## Finding the biaxial strain in the (0001) plane that gives HfTiPtSe6 (P3m1) a chosen volume per atom

The aim here is to find the biaxial strain in the (0001) plane at which the volume per atom of HfTiPtSe6 (P3m1) reaches 22.7 Å³, to within 0.1 Å³. This was done with calculations using PBE+D3(BJ) in GPAW. The calculations were limited to the settings 0, +1.5, +3 and +4.5 %. Any answer therefore refers to one of these values rather than to a point in between.

Starting at 0 % gives a value of 21.8 Å³. It is known that stretching a crystal usually gives it more volume. As the result up to this point was too low, this pointed towards +1.5 %, which gave 22.3 Å³. A linear estimate based on the last two runs gives about +2.7 %. The nearest available setting is +3 %, and there the result is 22.7 Å³. This is close enough to 22.7 Å³ to meet the tolerance, and so the search ended.